This protocol describes a search for the strain along [001] under uniaxial stress at which the mean nearest-neighbour distance of Zn2Ni2SbAs (P4mm) equals 2.530 Å within 0.001 Å. All runs use PBEsol in VASP. For this question, only the settings -1.5, -1, -0.5 and 0 % are open to us in the runs.

The first run, at 0 %, gives 2.536 Å.

Known from physics: stretching a crystal usually moves its atoms apart. With the current value too high, the search moves to −1 % and obtains 2.523 Å.

From a linear estimate through the two most recent runs, the target should lie at about −0.46 %. The next run is at −0.5 %, the nearest available setting, and gives 2.530 Å.

The result is within the tolerance, which completes the search. In total we made three runs.